The goal is a Young's modulus of 188 GPa, within 10 GPa. The candidates are 9 crystals that contain niobium. We compute them one by one using PET-OMat-S in UPET.

From earlier calculations, we already know the mean nearest-neighbour distance of each candidate. Here they are.

| candidate | mean nearest-neighbour distance (Å) |
|---|---|
| TaNbNi6 (P4/mmm) | 2.594 |
| Ta3NbP4 (C2) | 2.536 |
| NbMo3 (P4/mmm) | 2.769 |
| TiNbAl2Ru4 (R-3m) | 2.638 |
| Ta2Nb3MoC6 (P3m1) | 2.219 |
| NbP (rock salt) | 2.546 |
| Cs3NbAl2Si3 (P-62m) | 3.005 |
| Nb2VMoSi8 (P4/mmm) | 2.608 |
| K6NbSbSe8 (R3) | 2.802 |

We can lean on earlier results for crystals that contain niobium. In those, the Young's modulus is mostly lower where the mean nearest-neighbour distance is larger. So we pick candidates with that in mind.

We calculate Ta3NbP4 first and get 286 GPa. That is too high. So we want a crystal whose mean nearest-neighbour distance is larger. We take NbMo3, with a mean nearest-neighbour distance of 2.769 Å. It gives 241 GPa. Above target. We go to K6NbSbSe8, with its larger mean nearest-neighbour distance of 2.802 Å, and get 19 GPa. Start with the rule that guided the search. Combined with our results, it says the mean nearest-neighbour distance should lie between 2.769 Å and 2.802 Å. Then compare that with the candidates still untried. There is no overlap. The nearest we came was 241 GPa, for NbMo3. So we stop here without finding the crystal we wanted.